Using Quantum ESPRESSO with PBEsol, 8 crystals of space group Pm-3n that contain silicon are screened one at a time for a lattice parameter a of 4.854 Å, within 0.020 Å. For guidance, the table gives the already known mean atomic mass of every candidate.

| candidate | mean atomic mass (u) |
|---|---|
| V3Si | 45.23 |
| Ta3Si | 142.73 |
| Re3Si | 146.68 |
| Cr3Si | 46.02 |
| VSi3 | 33.80 |
| W3Si | 144.90 |
| Nb3Si | 76.70 |
| Fe3Si | 48.91 |

For crystals of space group Pm-3n that contain silicon, earlier results link a higher mean atomic mass to a larger lattice parameter a in most cases. The choice of candidates follows that trend. The first candidate is Fe3Si, and its lattice parameter a comes out as 4.450 Å. With the result too low, the search moves to Ta3Si, whose mean atomic mass is 142.73 u, a higher value. It yields 5.070 Å. Too high. Moving to a lower mean atomic mass, the next candidate is Nb3Si (76.70 u), which gives 5.061 Å. After three runs, the search ends without a candidate. The guiding rule and the data collected place the required mean atomic mass between 48.91 u and 76.70 u, and no remaining untried candidate lies there. Closest result: Nb3Si, with 5.061 Å.